## Crystals that contain indium: selection by band gap

This entry seeks a crystal with a band gap of 1.51 eV, within 0.06 eV, among 11 crystals that contain indium. Each candidate is calculated in turn with optB88-vdW, using VASP 6.6.1. All structures used here had first been relaxed with PBEsol.

The following table gives the known mean atomic mass of every candidate.

```
candidate      structure  mean atomic mass (u)
AlIn3P4            P-43m                 61.92
Zn2InAgSe4         I-42m                 83.67
ScInN2              P3m1                 46.95
Al3InNi2            Fmm2                 52.19
Al5InP6             Pmm2                 36.30
Ga3In3SbAs5           Cm                 87.50
InSn               I-4m2                116.76
AlGaIn2P4             Cm                 56.28
LiInPI               R3m                 69.91
Zn4In2CuAgSe8       Amm2                 80.90
In4SnPb3           I-42m                149.95
```

Within crystals that contain indium, earlier work shows that a smaller band gap is mostly found together with a higher mean atomic mass, and candidates are chosen accordingly.

Starting with AlGaIn2P4, one obtains 1.08 eV.

The result falls short of the target. The next candidate is therefore Al5InP6, whose mean atomic mass is lower at 36.30 u, and it yields 1.46 eV.

With the target of 1.51 eV met within the tolerance, the search ends here, after two runs, with this crystal.